Among 10 single layers that contain nitrogen, we look for an energy above the bulk of 0.16 J/m², with a tolerance of 0.01 J/m². The energy above the bulk is calculated with LDA in SIESTA 5.4.2, one crystal after another.

The mean nearest-neighbour distance of each candidate is known from previous calculations and is given in the table.

| candidate | mean nearest-neighbour distance (Å) |
|---|---|
| Hf2BrN2Cl | 2.31 |
| Ti2BrN2Cl | 2.20 |
| ZrBrN | 2.32 |
| MoBiN3 | 1.96 |
| HfIN | 2.42 |
| Ta2PdBr3N3 | 2.12 |
| ZrIN | 2.39 |
| ScNbBr2N2 | 2.24 |
| HfBrN | 2.30 |
| NbWN2Cl2 | 2.16 |

The choice is guided by a trend seen in earlier results for single layers that contain nitrogen: a larger mean nearest-neighbour distance mostly means a lower energy above the bulk. Our first choice is ZrBrN, with a result of 0.23 J/m². This is too high, so we go to a crystal with a larger mean nearest-neighbour distance: ZrIN, whose mean nearest-neighbour distance is 2.39 Å. It gives 0.22 J/m². The result is above the target. Next is HfIN, with a larger mean nearest-neighbour distance of 2.42 Å, which gives 0.16 J/m². This is the crystal we were after, which ends the search after three runs.